This search finds the strain along [001] under uniaxial stress for which GaInN2 (Cm) reaches a transverse strain of -0.139 %, with a tolerance of 0.030 %. Runs use PBEsol in VASP 6.6.1. Calculations can be set up at -1, -0.5, +0.5 and +1 % and at no other settings.

At +1 %, the result is -0.316 %.

A crystal that is stretched in one direction usually shrinks across it. As the value is too low, +0.5 % is the next setting to try. It gives -0.159 %. This is close enough to -0.139 %. The search is complete.